A search among crystals of two elements for a chosen minimum direct gap

To find a crystal among 13 crystals of two elements with a minimum direct gap of 1.460 eV, within 0.200 eV, the candidates were calculated one by one with G0W0@LDA, using ABINIT. These calculations were based on structures that had earlier been relaxed with LDA. The table below gives the mean atomic mass of every candidate, which was known beforehand.

```
candidate    structure  mean atomic mass (u)
LiF           wurtzite                    13
ZnO           wurtzite                    41
ZrO2          fluorite                    41
GeO2             Fd-3m                    35
SnO2             Fd-3m                    50
BP         zinc blende                    21
AlN          NiAs type                    20
MgO           wurtzite                    20
CO2              Fd-3m                    15
HfS2          P4_2/nmc                    81
GaP        zinc blende                    50
SiO2            rutile                    20
AlN           wurtzite                    20
```

Among crystals of two elements, earlier results had shown that a higher mean atomic mass was mostly accompanied by a smaller minimum direct gap. I used this to choose the next candidate.

1. The search began with AlN (wurtzite), which gave 6.044 eV.
2. As the result lay above the target, SnO2 was taken next for its higher mean atomic mass of 50 u, and it gave 4.261 eV.
3. Since the result was too high, the next candidate was chosen with a higher mean atomic mass. This was HfS2 (81 u), which gave 1.507 eV.

With this result the crystal being looked for had been found, after three runs.